Aim of this series: the share of Cl replaced by F giving KCl (rock salt) a Debye temperature of 235 K within 5 K, found from runs with PET-OMAD-S in UPET. Only the settings 0, 25, 75 and 100 % were available for runs.

A first calculation at 75 % gave 291 K.

Too high. With only one point the direction was not known, so a second run followed at 25 %, giving 252 K.

From a straight line through the last two points, the target lay at about 3 %. At 0 %, the nearest available setting, the result was 233 K.

The result lay within the tolerance, so the search stopped there.